The question addressed by these PBE+D3(BJ) calculations in VASP is at which biaxial strain in the (0001) plane the in-plane stress of W2Mo2Se5S3 (P3m1) equals -4.30 GPa, within a tolerance of 0.40 GPa. Runs can be performed at -1.6, -0.8, +0.8 and +1.6 %, and at no settings in between.

We start at +0.8 %, where the calculation yields 2.02 GPa. At this point the result is too high. It is known that more stretching needs more tensile stress. This points the search toward -1.6 %, where the value is -4.18 GPa. With -4.18 GPa at -1.6 %, the target of -4.30 GPa is met. The search took two runs.